## The density of Pb3Se2S (Immm) versus the biaxial strain in the (001) plane, and where it meets the target

To find the biaxial strain in the (001) plane at which the density of Pb3Se2S (Immm) comes to 7.844 g/cm³ (within 0.020 g/cm³), I ran PBE calculations in VASP 6.6.1. Runs were only possible at -1.2, 0, +1.2 and +2.4 %, so the answer is limited to those points.

The first run, at 0 %, gives 7.728 g/cm³.

Given that stretching a crystal usually lowers its density and that the result is too low, -1.2 % is next. That run returned 7.847 g/cm³.

Close enough: the result is within tolerance, and two runs were needed in total.